At which share of P replaced by As does the volume per atom of ZnSiP2 (I-42d) reach 19.29 Å³, within 0.10 Å³? Calculations with HSE06 in VASP are used to answer this. Calculations are available at 0, 25, 50, 75 and 100 % and at no other settings.

Starting at 75 % gives a value of 20.91 Å³.

Because one result cannot indicate the direction, and this one lies above the target, a second point at 50 % is calculated. It comes out at 20.26 Å³.

Moving the same way as before, but further, the next run at 25 % gives 19.64 Å³.

Drawing a straight line through the two latest points, one expects the target at roughly 11 %. At 0 %, the nearest setting available, the calculation gives 19.04 Å³.

For the target of 19.29 Å³, the search ends without a match. The adjacent settings 0 % and 25 % fall on either side of it, neither within the tolerance. Closest is 0 %, at 19.04 Å³, and a straight line between the two results meets the target near 10 %.